We determine, through calculations with PBEsol in Quantum ESPRESSO, the biaxial strain in the (001) plane at which the minimum direct gap of Au8SO3 (P-42m) equals 0.423 eV within 0.004 eV. Only the settings -1.6, -0.8, 0, +0.8 and +1.6 % were available for the calculations, and any answer must be drawn from them.

A first calculation at 0 % gives 0.394 eV. That value falls short of the target, but one run alone does not tell which way to move, so we add a run at +1.6 %, which gives 0.432 eV. The results at 0 % and +1.6 % enclose the target, so +0.8 %, between them, is tried next. It yields 0.421 eV. This meets the target of 0.423 eV within the tolerance, and the search stops. An interpolation between the runs places an exact value of 0.423 eV at roughly +0.945 %.

Each run described in this section appears in the table below, arranged in the order in which it was made.

```
strain (%)  minimum direct gap (eV)
0                             0.394
1.6                           0.432
0.8                           0.421
```